### A target minimum direct gap in crystals of two elements

The goal: among 10 crystals of two elements, find a minimum direct gap of 3.104 eV. Within 0.200 eV is fine. The minimum direct gap comes from PBEsol+D3, run in PySCF, candidate by candidate. The geometries here were relaxed with PBE first. These calculations used them as they were.

We don't have to calculate the mean atomic mass. It's already known for every candidate:

```
candidate     structure  mean atomic mass (u)
KI            CsCl type                    83
Li2Te      antifluorite                    47
Li2S       antifluorite                    15
ZnTe        zinc blende                    96
CdS         zinc blende                    72
CdS            wurtzite                    72
SiO2           P4_12_12                    20
Li2Se      antifluorite                    31
InS                Pnnm                    73
Li2O       antifluorite                    10
```

Here is a useful trend. Among crystals of two elements, when the mean atomic mass is higher, the minimum direct gap is mostly smaller. Earlier results show this. We follow it. First candidate: Li2Te. Result: 2.894 eV. Too low. So next we want a lower mean atomic mass. That's Li2Se, at 31 u. It gives 3.228 eV. That matches 3.104 eV. This is the one. It took two runs.